Share of Te replaced by Se as a means to set the volume per atom of CdTe (zinc blende)

At which share of Te replaced by Se does the volume per atom of CdTe (zinc blende) come to 32.10 Å³, within 0.30 Å³? This is answered with r2SCAN in VASP 6.6.1. Values can be obtained at 0, 25, 50, 75 and 100 %, but not in between.

Starting at 100 %, the value is 28.91 Å³.

Too low a result at the end of the range leaves only one direction open. The first run gave such a result. The next run therefore uses 50 %. It yields 31.99 Å³.

This is within the tolerance. The search ends here.